The aim is to find the pressure that brings the mean nearest-neighbour distance of GaAs (zinc blende) to 2.432 Å within 0.003 Å, using Tersoff calculations performed in LAMMPS 22 Jul 2025. The available runs are restricted to the settings 0, 1.5, 3 and 6 GPa.

The search starts at 0 GPa, where the result is 2.448 Å. It is known that pressure usually brings the atoms closer together. With the present value too high, the appropriate next setting is 1.5 GPa, and it gives 2.432 Å. The result agrees with the target of 2.432 Å within the tolerance, so no further run is needed.